Search for a target volume per atom among crystals that contain silicon

This section searches 13 crystals that contain silicon for a volume per atom of 27.61 Å³, with a tolerance of 0.60 Å³. The volume per atom of each candidate is computed in turn with VASP at the PBE level.

Known values of mean atomic mass for each candidate are given in the table.

```
candidate             mean atomic mass (u)
Nd2Co19Si3 (C2/m)                       62
InSi (wurtzite)                         71
ZrHf2Si4SnO16 (Immm)                    39
CaAl2Si2O8 (P-3c1)                      21
TiNiSi2 (Pmn2_1)                        41
Ti3CoSi8 (Pm-3m)                        36
Co2Si (Pnma)                            49
TmFe6Si2Ge4 (Cmcm)                      65
Si4GePbN8 (R3m)                         36
Zr3NbSi4 (Pmmm)                         60
PdRuSi2 (Pmn2_1)                        66
BaSi2 (CdI2 type)                       64
ZrTiSiGe (Pmmm)                         60
```

Among crystals that contain silicon, a higher mean atomic mass has mostly gone together with a larger volume per atom in earlier results, and the choice was made accordingly.

The first candidate is TiNiSi2, with a volume per atom of 13.11 Å³.

Because the result is too low, InSi is calculated next, as its mean atomic mass of 71 u is higher. It gives 27.54 Å³.

The result for InSi, 27.54 Å³, meets the target of 27.61 Å³. In total two runs were needed.